# On the choice of shear strain ε_xy for a specified energy above the undeformed crystal in TiC (rock salt)

We determine the shear strain ε_xy for which the energy above the undeformed crystal of TiC (rock salt) comes to 8.8 meV/atom, within 0.4 meV/atom, by a sequence of calculations with PBEsol in the unnamed plane-wave code. At settings other than +0.29, +0.57, +0.86, +1.14, +1.43, +1.71 and +2 %, no runs could be done.

The first run, at +0.57 %, gives 0.7 meV/atom.

It is known that the energy rises as the crystal is deformed further. With the current value too low, the search therefore moves to +1.43 %, where the result is 4.4 meV/atom.

Since the result moved toward the target without reaching it, the next run is made further on, at +2 %. It yields 8.6 meV/atom.

With this value the tolerance is met, and the search is complete.